Which of 12 crystals of space group P6_3/mmc has an electronic permittivity of 8.122, within 0.200? I calculated the electronic permittivity for one candidate at a time, using r2SCAN in the unnamed plane-wave code. Previous calculations provide the band gap for all candidates, as follows:

```
candidate  band gap (eV)
CaSe                2.89
AlAgS2              2.12
CsCaBr3             4.81
AlAgO2              1.90
LiCuS               1.31
Hf2SN2              1.21
Ba3BPO3             1.76
ScAgO2              2.56
GaCuO2              1.31
CsCdBr3             3.59
LiNbO2              1.84
MgS2                1.33
```

The choice of candidates rests on earlier results for crystals of space group P6_3/mmc: those with a larger band gap mostly have a lower electronic permittivity.

The first candidate is Ba3BPO3, with an electronic permittivity of 4.698. Since the value is too low, the next choice is LiCuS, whose band gap is smaller at 1.31 eV. The result is 7.095. That is too low, so the next candidate has a smaller band gap: Hf2SN2, at 1.21 eV. It gives 7.927. This crystal is the one being sought, so the search ends after three runs.